The objective is to find, among 10 crystals of space group P4/mmm that contain tungsten, a crystal whose elastic constant C11 is 208.30 GPa within 10.00 GPa. Each candidate is calculated separately with MACE-MPA-0 in MACE 0.3.16. The table below lists the formation energy of each candidate, as known from earlier calculations.

| candidate | formation energy (eV/atom) |
|---|---|
| NbWSi4 | -0.421 |
| AlCo2W | -0.301 |
| TaAl5CuW | -0.161 |
| TiCu2W | 0.146 |
| TaWC2 | -0.199 |
| TaWGe2 | 0.476 |
| TaWSi2 | 0.284 |
| CoNiW2 | 0.218 |
| TiIr2W | -0.518 |
| TiCo2W | -0.126 |

Among crystals of space group P4/mmm that contain tungsten, a higher formation energy has in earlier results mostly gone with a lower elastic constant C11. The choice of candidates is guided accordingly.

For TiIr2W, the first candidate, the calculated elastic constant C11 is 489.04 GPa. Since the result exceeds the target, the next candidate should have a higher formation energy. This is TiCu2W (0.146 eV/atom), which gives 254.57 GPa. From a straight line through the previous two results, the target should lie at a formation energy of about 0.277 eV/atom. The nearest remaining crystal, TaWSi2 at 0.284 eV/atom, gives 218.22 GPa. The search is therefore complete, with this crystal as the result after three runs.